Using LDA in GPAW, we calculate the minimum optical phonon frequency of candidates from a set of 11 crystals that contain gallium, one at a time, until one lies within 4.0 cm⁻¹ of 141.7 cm⁻¹.

The table below lists the volume per atom of each candidate, taken from earlier calculations.

| candidate | volume per atom (Å³) |
|---|---|
| ZnGaNiBi (P3m1) | 17.67 |
| Ga3As2P (I-4m2) | 21.55 |
| TaGaNi2 (Heusler) | 12.54 |
| GaIn2SbAs2 (P3m1) | 27.46 |
| Ga2SbAs (P-4m2) | 24.93 |
| ZrGa3 (Cu3Au type) | 16.31 |
| GaInSeS (P6_3mc) | 24.23 |
| AlGa2SbP2 (I-4m2) | 22.38 |
| GaB2SbAs2 (I-4m2) | 17.49 |
| TaGaPt2 (Heusler) | 15.44 |
| GaInAs2 (P-4m2) | 24.70 |

We can use a trend from earlier results here. For crystals that contain gallium, those with a larger volume per atom mostly have a lower minimum optical phonon frequency.

The first candidate is GaInAs2, and its minimum optical phonon frequency comes out as 59.0 cm⁻¹. Too low. We pick TaGaPt2, whose volume per atom is smaller at 15.44 Å³, and obtain 33.8 cm⁻¹. The result for TaGaPt2 breaks the rule of thumb, a reminder that the volume per atom is not the only factor. The search continues. To bring the result up, we choose TaGaNi2, whose volume per atom of 12.54 Å³ is smaller. Its result is 140.3 cm⁻¹. This crystal meets the target of 141.7 cm⁻¹ within the tolerance, so we stop after three runs.